Among 13 crystals that contain lutetium, one with a formation energy of -3.0862 eV/atom, within 0.1000 eV/atom, is sought. Each candidate gets a separate PBEsol calculation in VASP.

The table lists the known mean atomic mass of each candidate.

| candidate | structure | mean atomic mass (u) |
|---|---|---|
| Cs2LuAgI6 | Fm-3m | 131.01 |
| Lu3AlO6 | Pm | 64.79 |
| LuScSi2O7 | C2/m | 35.28 |
| LuMgAlO4 | I4mm | 41.46 |
| LuYMg6 | P4/mmm | 51.21 |
| LuNi2 | cubic Laves | 97.45 |
| Lu4SO5 | C2 | 81.19 |
| LaLuCu2Te2O2 | P4mm | 91.02 |
| Lu3InP | Pm-3m | 134.14 |
| LuPb2AsSe6 | P4/mmm | 113.81 |
| Lu2AlGaO6 | C2/m | 54.26 |
| LuW6Sn6 | P6/mmm | 153.10 |
| LuTe | zinc blende | 151.28 |

Among crystals that contain lutetium, earlier results link a higher mean atomic mass to a higher formation energy in most cases. The search uses this.

The first candidate is Lu3InP, with a formation energy of -0.6658 eV/atom. Too high, so the search moves to a lower mean atomic mass and takes Lu2AlGaO6 (54.26 u), which yields -3.0827 eV/atom. The search ends here. This crystal meets the target of -3.0862 eV/atom.